### The ionisation energy of films that contain sulfur and the choice of a crystal

Calculations with PBEsol in the unnamed code, one candidate at a time, are to find which of 12 films that contain sulfur has an ionisation energy of 4.6 eV within 0.1 eV. Earlier calculations supply the band gap of the candidates, which the table below collects.

```
candidate	crystal structure	film	band gap (eV)
ZrSO(100)	P4/nmm	10.7 Å	1.4
Mg6Se5S(010)	C2/m	5.7 Å	0.2
Mg2ZnSe2S(100)	Cmc2_1	12.3 Å	2.6
Pb2SeS(10-10)	R-3m	3.7 Å	0.5
MgCdS2(11-20)	P3m1	8.1 Å	2.5
Na2In3AgS6(010)	C2/m	11.3 Å	1.9
SrSnS3(010)	Pnma	7.7 Å	1.1
Li3AlGa2Se3S3(010)	Cm	16.5 Å	1.0
Th5Si5S4O16(110)	–	13 Å, S at the surface	2.1
Ag2GeTeS2(010)	Imm2	5.9 Å	0.4
Li3PS4(100)	I-42m	8.3 Å	2.0
AlAgS2(11-20)	P3m1	15.7 Å	1.5
```

Earlier results for films that contain sulfur show that those with a larger band gap mostly have a higher ionisation energy. The choice of candidate follows this rule.

The first candidate is Li3AlGa2Se3S3(010), with an ionisation energy of 5.4 eV.

Since the result is too high, Mg6Se5S(010) is taken next, with its smaller band gap of 0.2 eV. It gives 4.6 eV.

This crystal is therefore the one sought, found after two runs.